At which biaxial strain in the (100) plane does the minimum direct gap of Cd2SnO4 (Pbam) reach 0.50 eV, within 0.01 eV? We answer this with rev-vdW-DF2 calculations in VASP. Before the calculations, each structure was relaxed using HSE06. The choice of settings is limited to -2.4, -1.2, 0, +1.2 and +2.4 %.

We start at 0 % and obtain 0.58 eV. Too high, but a single point does not tell the direction. The second run, at -1.2 %, gives 0.61 eV.

Fitting a straight line to the last two results puts the target near +3.2 %. The run at +2.4 %, the nearest setting, gives 0.50 eV. This meets the target of 0.50 eV within the tolerance, and the search stops.